This search determined the biaxial strain in the (0001) plane at which the density of Zn3GaInO6 (R3m) equalled 5.869 g/cm³ within 0.010 g/cm³, using MACE-MPA-0+D3(BJ) in MACE. The runs were restricted to the following settings: 0, +1.2, +2.4 and +3.6 %.

At +3.6 %, the starting point, the result was 5.729 g/cm³.
The value so far was too low. Since stretching a crystal usually lowers its density, the next run used +2.4 %, which gave 5.800 g/cm³.
The straight line through the two most recent results crossed the target near +1.2 %. At +1.2 %, the nearest available setting, the result was 5.875 g/cm³.
With this value inside the tolerance, the search was complete after three runs.

The runs described above are listed below in the order in which they were made.

```
strain (%)  density (g/cm³)
3.6                   5.729
2.4                   5.800
1.2                   5.875
```